# A wanted minimum direct gap for NbBiC2 (P6_3mc): finding the right pressure

Here it is shown how the pressure can be found at which the minimum direct gap of NbBiC2 (P6_3mc) equals 0.822 eV to within 0.007 eV. Each run is a calculation with PBE+D3(BJ) in GPAW 26.7.0. It should be kept in mind that runs are possible at 0, 0.5, 1 and 2 GPa and at no other settings.

At 0 GPa, the first run gives 0.966 eV. The first run was made at an end of the range, and the value obtained was too high. Only the settings on one side therefore remain, so 1 GPa is tried next. It gives 0.884 eV. If a straight line is drawn through the last two results, the target is reached at about 1.76 GPa. The run is made at the nearest available setting, 2 GPa, and gives 0.820 eV. The required accuracy has been reached, and the search is finished with three runs.